Here 10 crystals of space group Pm are screened for a Debye temperature of 197.45 K, with a tolerance of 4.00 K, by calculating one candidate after the other with Stillinger-Weber in LAMMPS. The table below lists the mean nearest-neighbour distance for each candidate, taken from earlier calculations.

```
candidate,mean nearest-neighbour distance (Å)
ZnCd2HgSe3S,2.50
Zn2Hg2Se3S,2.45
Hg6TeSe3S2,2.59
Zn8Te3Se2S3,2.45
ZnCd2HgSe2S2,2.49
Zn5HgTe6,2.65
Cd4Te2SeS,2.62
Zn2Cd2Se3S,2.45
ZnCd3Se4,2.54
Zn4TeSe2S,2.43
```

Earlier results for crystals of space group Pm show that those with a larger mean nearest-neighbour distance mostly have a lower Debye temperature, which helps guide the choice of the next candidate.

For the first candidate, Zn2Cd2Se3S, the calculated Debye temperature is 289.80 K. Being too high, this calls for a candidate with a mean nearest-neighbour distance that is larger. Cd4Te2SeS, at 2.62 Å, gives 225.65 K. That is too high, so the next candidate should have a mean nearest-neighbour distance that is larger: Zn5HgTe6, with 2.65 Å. It gives 194.70 K. This is the crystal we were looking for, so the search stops here.